A crystal with a chosen mean nearest-neighbour distance among crystals of two elements

To identify which of 15 crystals of two elements has a mean nearest-neighbour distance of 1.839 Å within 0.040 Å, we calculate the candidates one at a time with PBEsol in VASP 6.6.1.

The table collects the mean atomic mass of the candidates, which we know before starting.

| candidate | structure | mean atomic mass (u) |
|---|---|---|
| RuSi | P2_13 | 65 |
| PtRe | Pmma | 191 |
| CePt | R-3m | 168 |
| CoH | rock salt | 30 |
| NiPd | I4_1/amd | 83 |
| ZrO2 | P3_121 | 41 |
| ZnHg | WC type | 133 |
| KHg2 | Imma | 147 |
| FeTe | P6_3/mmc | 92 |
| Fe2Co | I4/mmm | 57 |
| In5Ag3 | Amm2 | 112 |
| MnN | I4/mmm | 34 |
| ZnSe | NiAs type | 72 |
| ScNb3 | P2/m | 81 |
| SiSe2 | C2 | 62 |

The choice follows a trend from earlier results for crystals of two elements: those with a higher mean atomic mass mostly show a larger mean nearest-neighbour distance.

We start with PtRe, whose mean nearest-neighbour distance comes out at 2.687 Å. The value exceeds the target, and we choose ScNb3, whose mean atomic mass is lower at 81 u. It gives 2.811 Å. The result for ScNb3 moves away from the target, against the rule of thumb, so mean atomic mass alone does not determine the outcome. We continue the search. To bring the value down, we select MnN, whose mean atomic mass of 34 u is lower, and obtain 2.024 Å. Since the result is too high, the next candidate has a lower mean atomic mass. For CoH (30 u), we obtain 1.824 Å. With 1.824 Å, CoH satisfies the target of 1.839 Å, and the search ends after four runs.